For 10 crystals of space group I4_1/amd, PBEsol calculations in VASP determine the volume per atom one crystal at a time until one matches 12.809 Å³ within 0.400 Å³. The table below lists the mean atomic mass of each candidate, which is already known.

```
candidate,mean atomic mass (u)
CoPtSi4,61.1
CoPdSi4,46.3
CoRuSi4,45.4
SnSiO4,35.1
NiCu,61.1
ScVO4,26.6
LiScSe2,52.5
Li3InN2,27.3
AgCl,71.7
NaScO2,25.0
```

The search draws on a trend from earlier results: crystals of space group I4_1/amd with a higher mean atomic mass mostly have a larger volume per atom. First, we calculate CoPdSi4 and obtain 13.991 Å³. That is too high, so the next candidate has a lower mean atomic mass: CoRuSi4, at 45.4 u. It gives 13.623 Å³. Since the value is too high, we move to a lower mean atomic mass and calculate SnSiO4 (35.1 u), which yields 10.702 Å³. The search ends without a match. The results so far and the rule that guides the search indicate that the wanted crystal should have a mean atomic mass between 35.1 u and 45.4 u, but no untried candidate falls in that range. The closest result is that of CoRuSi4, at 13.623 Å³.